This entry tracks a search for the pressure that brings the change in volume per atom of Mg2Zn3O5 (R3m) to -5.65 %, within 0.20 %, using PBE calculations in VASP 6.6.1. Calculations are available only at the following settings: 2, 4, 6 and 8 GPa.

The first run, at 4 GPa, gives -2.99 %.

That is too high, and one run alone does not show which way to move, so a second run was made at 8 GPa. It gives -5.56 %.

That meets the target within the tolerance, which ends the search after two runs.